# Finding the strain along [010] under uniaxial stress that gives BC2N (Pmm2) a set density

At which strain along [010] under uniaxial stress would the density of BC2N (Pmm2) come to 3.38 g/cm³, within 0.01 g/cm³? We answered this with PET-OMat-S runs in UPET. The available runs covered 0, +1.5, +3 and +4.5 % and no other settings.

At 0 %, the first result was 3.42 g/cm³.

The result so far was too high. It is known that stretching a crystal usually lowers its density, so +1.5 % was chosen next and gave 3.38 g/cm³. The value was within the tolerance, which ended the search.